The biaxial strain in the (0001) plane at which the density of Ga6PN5 (P31m) equals 5.666 g/cm³ within 0.006 g/cm³ is sought. Calculations are carried out with PBEsol in the unnamed code. Calculations can be performed only at 0, +0.5, +1 and +1.5 %.

The initial setting is 0 %, for which the calculation gives 5.711 g/cm³. The value obtained so far is too high. Since stretching a crystal usually lowers its density, the next run is made with +0.5 %, which gives 5.668 g/cm³. The search therefore ends, the target of 5.666 g/cm³ having been reached within the tolerance after two runs.